For Cd4HgTe5 (Imm2), the Debye temperature depends on the share of Te replaced by Se. Runs with Stillinger-Weber in LAMMPS are used to find where it equals 217 K, within 2 K. Only the settings 40, 60, 80 and 100 % can be computed.

The first run, at 100 %, gives 233 K. With the first run at the edge of the range and its value too high, one side of the range is closed. The next run is at 80 %. Its value is 218 K. This meets the target of 217 K. The setting is 80 %, with a value of 218 K, found after two runs.